Problem: find a crystal among 11 crystals that contain aluminium with a maximum zone-centre phonon frequency without LO shift of 267.77 cm⁻¹, within 9.00 cm⁻¹. Method: calculate the maximum zone-centre phonon frequency without LO shift with PET-MAD-S 1.6 in UPET, candidate by candidate. For all candidates, the mean atomic mass is known in advance:

| candidate | mean atomic mass (u) |
|---|---|
| La2ScAlO6 (P4/mmm) | 44.6 |
| Zr4AlSiN2 (P-6m2) | 56.0 |
| NbAl4Mo (P2) | 49.5 |
| LaAlPb (I4_1md) | 124.4 |
| Al2CuRh (C2/m) | 55.1 |
| AlGa4Bi5 (I-4) | 135.1 |
| Al2InAsP2 (Imm2) | 50.9 |
| Nb2AlCu (Pmmm) | 69.1 |
| AlAs (zinc blende) | 51.0 |
| AlAuSn2 (P-3m1) | 115.3 |
| TiTaAl2 (Amm2) | 70.7 |

Among crystals that contain aluminium, a higher mean atomic mass mostly goes with a lower maximum zone-centre phonon frequency without LO shift, according to earlier results. We use this to choose the next candidate.

First, AlAs is calculated. The result is 353.05 cm⁻¹. The result is above the target. We therefore turn to a crystal with a higher mean atomic mass, namely TiTaAl2 (70.7 u), and obtain 327.76 cm⁻¹. A linear estimate based on the last two results points to a mean atomic mass of about 117.4 u. We take AlAuSn2, whose mean atomic mass of 115.3 u is closest among those left, and get 285.94 cm⁻¹. The linear estimate from the last two results is a mean atomic mass of about 134.7 u. Of the crystals left, AlGa4Bi5, at 135.1 u, is nearest, and it gives 270.09 cm⁻¹. This crystal meets the target of 267.77 cm⁻¹ within the tolerance, so it is the one we wanted.